A crystal with a basal-plane Drude plasma energy of 8.53 eV (tolerance 0.10 eV) is sought among 10 crystals of space group R-3m that contain ruthenium. Each candidate is calculated in turn, using PBEsol in VASP. Earlier calculations give the volume per atom of all candidates. They are collected in the following table.

```
candidate  volume per atom (Å³)
NiCuRu2                   12.32
IrRu3                     13.54
CoNi2Ru                   11.32
RhRu3                     13.39
CoRu3                     12.72
RuMo                      14.36
CoNiRu2                   11.98
IrRu                      13.71
RhRu                      13.41
NiAgRu2                   13.46
```

Previous results show that, for crystals of space group R-3m that contain ruthenium, the volumes per atom and basal-plane Drude plasma energies mostly rise together: a larger volume per atom goes with a higher basal-plane Drude plasma energy. The choice was made accordingly. First run, IrRu: basal-plane Drude plasma energy 9.91 eV. Since the result is too high, CoRu3 follows, its volume per atom being smaller at 12.72 Å³. It gives 8.84 eV. A straight line through the last two results puts the target at a volume per atom of about 12.43 Å³. Of those left, NiCuRu2 comes nearest (12.32 Å³) and gives 7.38 eV. Closest result so far: 8.84 eV, for CoRu3. By the guiding rule and the computed values, the wanted volume per atom should fall between 12.32 Å³ and 12.72 Å³. No untried candidate is found there, so the search toward 8.53 eV is closed after three runs.